Searching crystals of four elements for a target mean nearest-neighbour distance

To identify which of 13 crystals of four elements has a mean nearest-neighbour distance of 2.0935 Å within 0.0300 Å, we calculate the candidates one at a time with PBEsol in VASP. The table collects the mean atomic mass of the candidates, which we know before starting.

```
candidate	structure	mean atomic mass (u)
Zr3Ru2MoSi3	Amm2	72.9
Lu2Y3AlO9	P31m	52.5
Ba3ZrSn2O9	P-3m1	59.0
ScTiAl2O6	R3	24.3
ZnCdAsCl	R3m	72.0
Hf2Ti2C3N	R-3m	62.8
Ba2CdHgTe4	Pmn2_1	137.3
Al4InSb2As3	R3m	69.1
Zn3CdSeS3	P3m1	60.5
Au2PdSn2Sb	P-4m2	143.3
Zn2HgSe2S	Imm2	86.9
La6ZnSiC2	P4/mmm	95.1
ScAl2BiO6	P4_2/mcm	40.4
```

In earlier results for crystals of four elements, the mean nearest-neighbour distance is mostly larger where the mean atomic mass is higher. This guides which candidate we examine next.

A first calculation for Al4InSb2As3 gives 2.5376 Å. This is too high, so we turn to a crystal with a lower mean atomic mass: ScAl2BiO6, with 40.4 u, gives 1.9627 Å. A linear estimate from the last two points suggests a mean atomic mass near 46.9 u. The closest remaining candidate is Lu2Y3AlO9, at 52.5 u, giving 2.0549 Å. The straight line through the last two results meets the target at a mean atomic mass of about 57.6 u, so Ba3ZrSn2O9, with 59.0 u, comes next. It gives 2.2411 Å. Search terminated without result. From the results so far and the search rule, the sought crystal should have a mean atomic mass between 52.5 u and 59.0 u. None of the untried candidates falls in this interval. Closest value obtained: 2.0549 Å, for Lu2Y3AlO9.